At which pressure does the density of Si2Ge3Sn3 (Cm) come to 4.52 g/cm³, within 0.02 g/cm³? We answer this with PET-OMat-S calculations in UPET. At present, runs can be done only at 0, 1.5, 3 and 4.5 GPa.

At 1.5 GPa, the first run gives 4.66 g/cm³.

The value so far is too high. Since pressure raises the density, the next run used 0 GPa, which gave 4.52 g/cm³. This is within tolerance of the target, so the search ends.